**Tuning the density of BaI2 (Pnma) by biaxial strain in the (001) plane**

Using MACE 0.3.16 with MACE-MPA-0, we searched for the biaxial strain in the (001) plane that brought the density of BaI2 (Pnma) to 4.80 g/cm³, within a tolerance of 0.01 g/cm³. Only the settings 0, +1.5, +3 and +4.5 % were available for the calculations.

At 0 %, the initial run resulted in 4.89 g/cm³. The next step followed from the fact that stretching a crystal usually lowers its density. Given that the value so far was too high, +1.5 % was evaluated and produced 4.80 g/cm³. This value fell within the tolerance, so the search was concluded after two runs.